This section searches 11 crystals that contain selenium for a density of 4.4 g/cm³, with a tolerance of 0.1 g/cm³. The density of each candidate is computed in turn with VASP at the r2SCAN level. For all candidates the mean atomic mass is known in advance. The values are:

| candidate | mean atomic mass (u) |
|---|---|
| BiSe2 (P6_3/mmc) | 122 |
| SnSe (wurtzite) | 99 |
| TaSeS (P3m1) | 97 |
| ZnSe (I-4m2) | 72 |
| MgSe2 (Pa-3) | 61 |
| Te3Se (Cu3Au type) | 115 |
| SiSe (WC type) | 54 |
| LiTlSe2 (P-4m2) | 92 |
| AlSe2 (P6/mmm) | 62 |
| CdSe (zinc blende) | 96 |
| ZnSe2 (Pa-3) | 74 |

The choice was guided by earlier results for crystals that contain selenium, in which a higher mean atomic mass mostly comes with a higher density. Starting with LiTlSe2, the calculated density is 5.6 g/cm³. The value exceeds the target. Next is AlSe2, whose mean atomic mass is lower, at 62 u. The result is 4.8 g/cm³. Too high a value calls for a lower mean atomic mass. The next candidate, SiSe with 54 u, gives 4.4 g/cm³. The search ends here, as this crystal fits the target. In total, three runs were made.